Which of 10 films with (100) faces that contain phosphorus has a maximum atomic spin moment of 1.9 μB, within 0.1 μB? To answer this, we calculated the maximum atomic spin moment of the candidates one at a time, with PBEsol in the unnamed plane-wave code. The mean nearest-neighbour distance of each candidate is known from earlier calculations and is listed in the table below.

```
candidate,crystal structure,film,mean nearest-neighbour distance (Å)
Mn4P3Te(100),–,"10 Å, Te at the surface",2.312
Mn2PtRuP2(100),Pmn2_1,5.4 Å,2.330
MnP(100),–,"10 Å, P at the surface",2.252
FeP(100),Pnma,10.2 Å,2.199
Mn4AsP3(100),–,"10 Å, As at the surface",2.279
NaMnP(100),P4/nmm,7.4 Å,2.472
CaCo2P2(100),I4/mmm,5.7 Å,2.278
Mn4BP3(100),–,"10 Å, B at the surface",2.170
MnCo2WP2(100),Pmn2_1,3.5 Å,2.300
CaFe2P2(100),I4/mmm,7.6 Å,2.309
```

For films with (100) faces that contain phosphorus, previous results indicate that the maximum atomic spin moment tends to be larger where the mean nearest-neighbour distance is larger, and the choice of the next candidate followed this trend.

1. The search opened with Mn4AsP3(100), which gave 2.2 μB.
2. This is too high, so we turned next to a crystal with a smaller mean nearest-neighbour distance, namely MnP(100), whose mean nearest-neighbour distance is 2.252 Å. It gave 1.9 μB.

The calculation for MnP(100) gave 1.9 μB, which satisfies the target of 1.9 μB. In total the search took two runs.